The task is to find, among 16 crystals of three elements, a crystal whose longitudinal speed of sound is 2.783 km/s within 0.200 km/s. We use PBEsol in VASP and calculate one candidate after the other. For each candidate, the mean nearest-neighbour distance is known from earlier calculations, as shown in the table.

| candidate | structure | mean nearest-neighbour distance (Å) |
|---|---|---|
| Cs4HF3 | Pm-3m | 3.0013 |
| Al2InSb3 | P3m1 | 2.6907 |
| La4AsP3 | Pm-3m | 3.0052 |
| Nb4CN3 | Pm-3m | 2.1978 |
| MgCdSe2 | P3m1 | 2.5916 |
| KBiO3 | cubic perovskite | 2.2839 |
| Hg3TeS2 | P3m1 | 2.5864 |
| Sc3C2F | P-3m1 | 2.2641 |
| LuNi2Sn | Heusler | 2.7330 |
| Na4IF3 | Pm-3m | 2.7052 |
| Tl4SnS4 | P-43m | 2.7475 |
| HfSiC2 | P-4m2 | 1.9897 |
| ZrHf3N4 | Cmmm | 2.2384 |
| HfV2C3 | P-3m1 | 2.1215 |
| TiSi2C3 | Cmc2_1 | 1.9050 |
| RbK3Br4 | Pm-3m | 3.3200 |

For crystals of three elements, a larger mean nearest-neighbour distance mostly goes with a lower longitudinal speed of sound, according to earlier results. This helps us decide which candidate to try.

Starting with ZrHf3N4, we get a longitudinal speed of sound of 6.356 km/s.

Too high. Next is Cs4HF3, whose mean nearest-neighbour distance is larger, at 3.0013 Å. Its result is 2.779 km/s.

This lies within the tolerance of the target, so we have found our crystal.